My question here is which of 11 crystals that contain silicon reaches a formation energy of -0.6364 eV/atom, with a tolerance of 0.1000 eV/atom. I answered it by calculating candidates one after another with SevenNet-l3i5 in SevenNet 0.13.0. The table below gives the volume per atom for each candidate, as obtained in earlier calculations.

\begin{tabular}{lr}
\hline
candidate & volume per atom (Å³) \\
\hline
Sc2CuSiN4 (P-6m2) & 11.433 \\
HfSiO4 (P2\_1/c) & 10.147 \\
MgZnSi2O6 (P2/m) & 9.828 \\
HfSi2C3 (P3m1) & 12.888 \\
Ni5Pt3Si5Ge3 (Pm) & 13.896 \\
Mg2SiSnN4 (C2) & 12.511 \\
NiPtSi2 (Pmc2\_1) & 13.673 \\
CoIrSi2 (Pmc2\_1) & 12.995 \\
CoWSi (half-Heusler) & 14.296 \\
TiVSi (half-Heusler) & 17.553 \\
Si3GeC2 (Cm) & 13.640 \\
\hline
\end{tabular}

Earlier results for crystals that contain silicon show that those with a larger volume per atom mostly have a higher formation energy. I use this to guide the choice of the next candidate.

I began with Sc2CuSiN4, for which the formation energy comes out as -0.7607 eV/atom.

As the value is too low, I went on to Mg2SiSnN4, whose volume per atom of 12.511 Å³ is larger. The calculation gives -0.7591 eV/atom.

The result is below the target. Moving to a larger volume per atom, I took CoIrSi2, at 12.995 Å³, which gives -0.6117 eV/atom.

The search is over: this is the crystal that meets the target of -0.6364 eV/atom.